## Finding a crystal with a set Debye temperature among crystals of space group Cm

Candidates: 10 crystals of space group Cm. Target Debye temperature: 337.61 K, within 7.00 K. Method: SevenNet-0 in SevenNet, one candidate at a time.

Each candidate's mean atomic mass is listed below. No calculation is needed for it.

| candidate | mean atomic mass (u) |
|---|---|
| Si7Ge4C | 41.6 |
| GaIn4Sb3As2 | 104.4 |
| TaAg2Pt2 | 157.4 |
| Ga3InSb2As2 | 89.7 |
| Ta2VMoO8 | 53.1 |
| Al5Ga3SbP7 | 42.7 |
| Ga6SbAsP4 | 61.6 |
| LaLu5Al2O12 | 63.0 |
| MoAsP | 67.3 |
| ZnGaAgSe3 | 80.0 |

Among crystals of space group Cm, a higher mean atomic mass mostly goes with a lower Debye temperature. Earlier results show this. The choice of candidate follows it.

Ga3InSb2As2 is calculated first. It gives 198.86 K.

The value lies below the target. A candidate with a lower mean atomic mass is needed. Si7Ge4C, at 41.6 u, gives 370.57 K.

The linear estimate calls for a mean atomic mass near 50.8 u. The closest remaining candidate is Ta2VMoO8, with 53.1 u. The result is 335.36 K.

This crystal meets the target of 337.61 K. The search stops.